**Searching crystals that contain lithium for a wanted Young's modulus**

We search 15 crystals that contain lithium for a Young's modulus of 239.53 GPa. The tolerance is 8.00 GPa. Candidates are calculated one at a time with PET-OMAD-S in UPET. Earlier calculations give the mean nearest-neighbour distance of each candidate. The table lists these values.

```
candidate	structure	mean nearest-neighbour distance (Å)
LiZn2InSe4	I-42m	2.474
Li3Ag	Fm-3m	2.763
NaLi2Co3O6	C2/m	1.954
LiLa2Ag3	R-3m	2.966
KLi2Sb	Heusler	3.079
Na2LiInP2	P-4m2	2.708
Li2ZnSnS4	I-42m	2.359
Li2HfF6	P-31m	2.005
Li3Ga2	R-3m	2.643
Li2TaAsO6	R-3	1.890
Li2YSbTe3Se	Pm	2.798
LiScTe4	P2_1/c	2.821
Li2Cd5	P4/mbm	2.913
Li3Au	Cu3Au type	2.789
LiCdBi	half-Heusler	2.942
```

Earlier results on crystals that contain lithium help here. Where the mean nearest-neighbour distance is larger, the Young's modulus is mostly lower. The next candidate is chosen on this basis. The first candidate is LiLa2Ag3. Its Young's modulus comes out as 83.13 GPa. The last result is too low. So the next candidate has a smaller mean nearest-neighbour distance: Li2HfF6, at 2.005 Å. It gives 92.94 GPa. We are below the target. We pick a crystal with a smaller mean nearest-neighbour distance. That is Li2TaAsO6, with 1.890 Å, and it gives 263.48 GPa. The linear estimate from the last two results is a mean nearest-neighbour distance of about 1.906 Å. Among the remaining candidates, NaLi2Co3O6 is nearest, with 1.954 Å. The result is 236.14 GPa. That crystal meets the target of 239.53 GPa. The search ends after four runs.